## Which pressure gives Ba2SnO4 (I4/mmm) the wanted lattice parameter a

Aim: find the pressure at which Ba2SnO4 (I4/mmm) has a lattice parameter a of 4.0355 Å, within 0.0030 Å. Calculations with rigid-ion Morse in LAMMPS 22 Jul 2025. The calculations can be done at 0, 1.5, 3 and 4.5 GPa and at no other settings.

First run at 0 GPa: 4.0890 Å.

So far the value is too high. The next run uses 1.5 GPa, chosen because pressure usually shortens the lattice parameters. It gives 4.0700 Å.

A straight line through the last two runs reaches the target at about 4.2 GPa. Nearest available setting 4.5 GPa: 4.0359 Å.

The target was 4.0355 Å, and this result is within tolerance. Done.